## Matching a target longitudinal speed of sound within crystals that contain nickel

This brief looks among 12 crystals that contain nickel for one with a longitudinal speed of sound of 4.549 km/s, with a tolerance of 0.080 km/s. Runs use PBEsol in VASP, one candidate at a time.

The mean atomic mass is already known for each candidate, as listed below.

| candidate | structure | mean atomic mass (u) |
|---|---|---|
| ScHfNi4Si4 | Cmmm | 57.1 |
| Al4Ni3Ru | Im-3m | 48.1 |
| AlNi2Cu | Pmm2 | 52.0 |
| NiIr3Si8 | Pm-3m | 71.7 |
| NiIr3 | P-6m2 | 158.8 |
| FeNiPt2 | Pmmm | 126.2 |
| In2NiS4 | spinel | 59.5 |
| YNiSb | half-Heusler | 89.8 |
| InNi2Au | P4/mmm | 107.3 |
| BeNi | CsCl type | 33.9 |
| LaNiSb | half-Heusler | 106.5 |
| VNiSb | half-Heusler | 77.1 |

Within crystals that contain nickel, earlier results link a higher mean atomic mass to a lower longitudinal speed of sound in most cases. I let this steer the search.

First, AlNi2Cu: 5.978 km/s. The result is above the target. Next is InNi2Au, whose mean atomic mass is higher at 107.3 u. It gives 4.536 km/s. That puts it within the tolerance of the target, so this is the crystal sought, found after two runs.